We want to know at which strain along [001] under uniaxial stress the minimum optical phonon frequency of SiO2 (rutile) comes to 231.4 cm⁻¹, allowing a deviation of 0.8 cm⁻¹. Calculations with PBEsol in Quantum ESPRESSO give the answer. You may choose only among 0, +1.5, +3 and +4.5 %, since no other settings can be run.

We start at 0 %. This gives 216.4 cm⁻¹. The first run used a setting at one end of the range, and its value came out too low. Only settings on one side remain, so the next run uses +3 %. It gives 226.5 cm⁻¹. A linear estimate from the last two runs puts the target near +4.5 %. The nearest setting we can use is +4.5 %. It gives 231.7 cm⁻¹. With this result close enough to 231.4 cm⁻¹, the search ends after three runs.